# Steering the minimum direct gap of LiNbO3 (R3c) with the strain along [11-20] under uniaxial stress

This search looks for the strain along [11-20] under uniaxial stress that gives LiNbO3 (R3c) a minimum direct gap of 3.527 eV, within 0.010 eV. Each run is a calculation with PBE in CP2K 2026.2. Runs were possible at a fixed set of values, namely 0, +0.8, +1.6 and +2.4 %.

The first run, at 0 %, gives 3.605 eV. Starting at one end of the range gave a value above the target. The search can now only go in one direction. It continues with +0.8 %. The result there is 3.549 eV. Right direction, not far enough. The search continues at +2.4 %, which yields 3.459 eV. Between +0.8 % and +2.4 %, the value crosses the target. The next step is +1.6 %, within that interval. It returns 3.501 eV. No setting hits the target. The results for +0.8 % and +1.6 %, two neighbouring settings, bracket 3.527 eV. Both miss by more than the tolerance. The nearest is +0.8 %, which gives 3.549 eV. Drawing a straight line between the two results puts the target at roughly +1.17 %.